Our search covers 11 crystals that contain magnesium. The target is a maximum zone-centre phonon frequency without LO shift of 516 cm⁻¹ with a tolerance of 10 cm⁻¹. Each step is one calculation with MACE-MPA-0 in MACE. We start from values found in earlier calculations. The following table gives the bulk modulus for each candidate.

| candidate | structure | bulk modulus (GPa) |
|---|---|---|
| MgIn3 | Cu3Au type | 36.6 |
| Mg5SeS4 | Cm | 54.4 |
| MgZnO2 | R3m | 121.4 |
| CaMgHf2P4 | P4/mmm | 95.3 |
| MgCu2SiSe3S | Cm | 62.0 |
| Mg3CdSn2O8 | Imm2 | 127.8 |
| Mg3Cu8Pd | P-4m2 | 95.7 |
| Mg2Ga3InO8 | R-3m | 152.6 |
| Mg2Mn3AlSe8 | R-3m | 58.7 |
| Mg2ZrO4 | Imma | 139.7 |
| Mg6TeSe4S | P3m1 | 45.7 |

A trend from earlier results guides the choice. Among crystals that contain magnesium, those whose bulk modulus is higher mostly have a maximum zone-centre phonon frequency without LO shift that is higher.

First in line is MgCu2SiSe3S. The calculated maximum zone-centre phonon frequency without LO shift is 427 cm⁻¹.

Too low. To bring the value up, we move to a higher bulk modulus. The next candidate is Mg3Cu8Pd with 95.7 GPa, and it gives 298 cm⁻¹.

The rule of thumb fails for Mg3Cu8Pd. Its result lies further from the target, so the bulk modulus does not tell the whole story. We go on. We are below the target, so the next crystal should have a higher bulk modulus. Mg2Ga3InO8 fits, with 152.6 GPa, and gives 632 cm⁻¹.

A straight line through the last two results puts the target at a bulk modulus of about 132.8 GPa. Of the crystals left, Mg3CdSn2O8 comes nearest, with 127.8 GPa. It gives 643 cm⁻¹.

For Mg3CdSn2O8 the value went the wrong way, although the rule of thumb said otherwise. The bulk modulus alone does not decide the outcome, and we continue. We are above the target, so the next crystal should have a lower bulk modulus. MgZnO2 fits, with 121.4 GPa, and gives 516 cm⁻¹.

We are now within the tolerance, so this is the crystal the search was meant to find.